This search goes through 11 crystals of three elements, calculating one effective hole mass at a time with optB88-vdW in SIESTA, until one comes within 0.030 mₑ of 0.133 mₑ. For the structure relaxation, PBE+D3(BJ) was used, which is not the method behind the values shown here. From earlier calculations, the candidates have the following values of band gap.

\begin{tabular}{lrr}
\hline
candidate & structure & band gap (eV) \\
\hline
W4S3O5 & Cm & 1.1 \\
Sn3Se4S2 & Cm & 0.5 \\
GaInSe2 & P6\_3mc & 0.4 \\
Sn4SeS7 & Pm & 1.0 \\
MoSeS & Imm2 & 0.7 \\
Hf2SeS3 & P3m1 & 0.5 \\
MoSeS & P-6m2 & 0.7 \\
GaInSe2 & R3m & 0.3 \\
MoTeSe & P-6m2 & 0.5 \\
AlB7N8 & P-6m2 & 2.6 \\
W2TeSe3 & P3m1 & 0.7 \\
\hline
\end{tabular}

For crystals of three elements, a larger band gap has mostly gone together with a larger effective hole mass in earlier results, and this helps us decide which candidate to try. For W4S3O5, the first candidate, the calculated effective hole mass is 0.609 mₑ. That is too high. Moving to a smaller band gap, we take GaInSe2 (R3m), whose band gap is 0.3 eV. Its result is 0.110 mₑ. This crystal is the one we were looking for, so the search ends after two runs.